# Adjustment of pressure toward a set density of states near the Fermi level for CoNi6Pd (R-3m)

The target was a density of states near the Fermi level of 1.551 states/eV per atom for CoNi6Pd (R-3m), within 0.006 states/eV per atom, reached by varying the pressure. The calculations used vdW-DF-C09 in SIESTA. All structures were taken from prior relaxations with PBEsol. Runs were possible only at 0, 5, 10 and 20 GPa.

Run 1 was made at 0 GPa and gave 1.626 states/eV per atom. Since the opening run sat at the edge of the available settings and came out too high, only one direction was left to search. 5 GPa followed and returned 1.595 states/eV per atom. From a straight line through the last two points, the target lay at about 12.1 GPa. A run at the nearest available setting, 10 GPa, returned 1.570 states/eV per atom. The direction was right, the step too small. The next run, at 20 GPa, gave 1.538 states/eV per atom. The search ended without a match. Neighbouring settings 10 GPa and 20 GPa bracketed 1.551 states/eV per atom, yet both missed the tolerance. 20 GPa came nearest with 1.538 states/eV per atom, and a straight line between the two results crossed the target near 15.9 GPa.